**On the choice of share of Cu replaced by Pt for a given lattice parameter a of LaCu5 (P6/mmm)**

The question addressed is which share of Cu replaced by Pt brings the lattice parameter a of LaCu5 (P6/mmm) to 5.1999 Å, within 0.0100 Å. Answers are obtained from PBEsol calculations carried out in VASP 6.6.1. Within this study, a crystal can be evaluated at 0, 40, 80 and 100 % only.

The initial setting is 0 %. This gives 5.0943 Å.

The first run lay at the limit of the available settings, and its value is too low. Of the settings left, 40 % is taken next. The result is 5.1943 Å.

The target is reached at 40 %, where the calculated value is 5.1943 Å.